Here is the search for an effective hole mass of 0.391 mₑ, within 0.070 mₑ, among 12 crystals of space group Fm-3m. The effective hole mass was calculated for one candidate at a time, with r2SCAN in VASP.

For each candidate, the band gap is known from earlier work, and I've listed it below.

```
candidate   band gap (eV)
Rb2AgSbCl6          1.573
ZrSn2PbO6           2.153
Sr6BiSbN2           0.558
Tl3SbBr6            1.095
KLi2InF6            5.184
Ba2BiSbO6           2.168
Cs2NaSbCl6          3.395
TaInSn2O6           2.295
TiCd2SiO6           1.096
Cs2LiSbI6           1.995
Na2TeBr6            2.011
HfTiPb2O6           2.807
```

For crystals of space group Fm-3m, previous results suggest that where the band gap is larger, the effective hole mass is mostly larger too. I let that guide the search.

1. The search began with Tl3SbBr6, giving 0.102 mₑ.
2. With the result too low, I turned to Rb2AgSbCl6, which has a larger band gap (1.573 eV), and obtained 0.387 mₑ.

So this is the crystal in question, and the search ended after two runs.